We search 9 crystals of four elements for a minimum direct gap of 2.71 eV, within 0.06 eV. The calculations use LDA in GPAW 26.7.0. One candidate is done at a time. The geometries come from an earlier relaxation with r2SCAN. Known beforehand: the mean atomic mass of every candidate.

```
candidate	structure	mean atomic mass (u)
ZrSiGeO6	P2	32
MgPb2TeO6	Fm-3m	66
AlGa2InO6	R3	38
Sr2TiSnO6	Pmm2	44
Cs4SnPb3Br12	Im-3m	112
ZrTi2Pb3O9	Cmmm	64
Rb4ZnHgCl8	Pm	64
K2SrC2O6	R-3m	26
ZnSi2SnO6	C2/c	34
```

The choice rests on earlier results for crystals of four elements. In these, the minimum direct gap mostly falls as the mean atomic mass rises.

First candidate: ZrTi2Pb3O9, giving 2.06 eV.

The result is below the target. So the next pick is Sr2TiSnO6, with a lower mean atomic mass of 44 u. It gives 2.69 eV.

That is close enough to 2.71 eV. This crystal is the answer.